The mean nearest-neighbour distance of NbMo2Se3S3 (P3m1) depends on the biaxial strain in the (0001) plane, and r2SCAN+D3(BJ) runs in VASP are used to find where it reaches 2.472 Å, within 0.001 Å. Runs are available only at the following settings: 0, +0.75, +1.5 and +2.25 %.

Starting at +1.5 %, the run returns 2.478 Å.

The current value is too high. Since stretching a crystal usually moves its atoms apart, the next run uses 0 %, which gives 2.466 Å.

From the last two runs, a linear estimate places the target at about +0.75 %. At +0.75 %, the nearest setting available, the result is 2.472 Å.

The target of 2.472 Å is met within the tolerance after three runs.